Which of 16 films with (110) faces has an electron affinity of 3.9 eV, within 0.1 eV? The search answers this by calculating one candidate at a time with HSE06@PBE in GPAW. These calculations start from structures relaxed with PBEsol. The following table gives the band gap of each candidate. The values come from earlier calculations.

<table>
<tr><th>candidate</th><th>crystal structure</th><th>film</th><th>band gap (eV)</th></tr>
<tr><td>BaO(110)</td><td>rock salt</td><td>11.7 Å</td><td>2.8</td></tr>
<tr><td>HfO2(110)</td><td>I4_1/amd</td><td>4.2 Å</td><td>4.5</td></tr>
<tr><td>AlAs(110)</td><td>zinc blende</td><td>14.1 Å</td><td>1.5</td></tr>
<tr><td>Al5In2N7(110)</td><td>–</td><td>11 Å, In at the surface</td><td>1.4</td></tr>
<tr><td>CdSe(110)</td><td>zinc blende</td><td>6.5 Å</td><td>2.3</td></tr>
<tr><td>Zn2GeO4(110)</td><td>I-42d</td><td>5.0 Å</td><td>4.1</td></tr>
<tr><td>InAlN2(110)</td><td>I-42d</td><td>5.0 Å</td><td>1.8</td></tr>
<tr><td>ZrSiO4(110)</td><td>I4_1/amd</td><td>9.4 Å</td><td>6.4</td></tr>
<tr><td>Ga3AsP2(110)</td><td>Cmc2_1</td><td>7.6 Å</td><td>2.3</td></tr>
<tr><td>SrCaF4(110)</td><td>–</td><td>8 Å, Ca at the surface</td><td>7.7</td></tr>
<tr><td>RbCl(110)</td><td>CsCl type</td><td>11.0 Å</td><td>5.5</td></tr>
<tr><td>Ca3BN3(110)</td><td>P4/mmm</td><td>12.5 Å</td><td>1.7</td></tr>
<tr><td>TlBr(110)</td><td>rock salt</td><td>9.3 Å</td><td>3.4</td></tr>
<tr><td>SiSn(110)</td><td>zinc blende</td><td>12.7 Å, H-capped</td><td>1.5</td></tr>
<tr><td>Si3Ge2C3(110)</td><td>Fmm2</td><td>9.5 Å</td><td>0.4</td></tr>
<tr><td>MgSiN2(110)</td><td>I-42d</td><td>6.5 Å</td><td>3.6</td></tr>
</table>

Among films with (110) faces, a larger band gap mostly goes with a smaller electron affinity. The search uses this to pick candidates.

A first calculation for SiSn(110) yields an electron affinity of 3.2 eV. The result is too low. So the search turns to a smaller band gap. The choice is Si3Ge2C3(110), at 0.4 eV. Its result is 4.6 eV. The last two results define a straight line. It reaches the target at a band gap of about 1.0 eV. Al5In2N7(110) is nearest among those left, at 1.4 eV, and it gives 3.9 eV. This is within the tolerance. This crystal is the one sought.